**Looking through crystals that contain silicon for a given shear modulus**

We look for a shear modulus of 59 GPa, to within 5 GPa, among 11 crystals that contain silicon, calculating the candidates one by one with LDA in CP2K. For each candidate, the mean nearest-neighbour distance is available from previous calculations and is listed below.

\begin{tabular}{lrr}
\hline
candidate & structure & mean nearest-neighbour distance (Å) \\
\hline
Si5Ge2C & P-42m & 2.12 \\
SiO2 & rutile & 1.75 \\
Si6GeSn & Cm & 2.36 \\
SiSeS & P3m1 & 2.36 \\
SiGe & NiAs type & 2.58 \\
CuAgHgSiTe4 & I-4 & 2.59 \\
ZrSiTe & P4/nmm & 2.76 \\
SiO2 & I4\_1/amd & 1.75 \\
SiGe2Pb & P-4m2 & 2.47 \\
ZrSi & Pnma & 2.57 \\
SiCO4 & F-43m & 1.40 \\
\hline
\end{tabular}

Previous results for crystals that contain silicon point to a simple trend, in which those with a larger mean nearest-neighbour distance mostly have a lower shear modulus. The choice of candidates follows this trend.

We start with Si5Ge2C, which gives 73 GPa. Too high, so we move to a larger mean nearest-neighbour distance and try Si6GeSn (2.36 Å). Its result is 58 GPa. This is the crystal we were looking for, and the search ends here.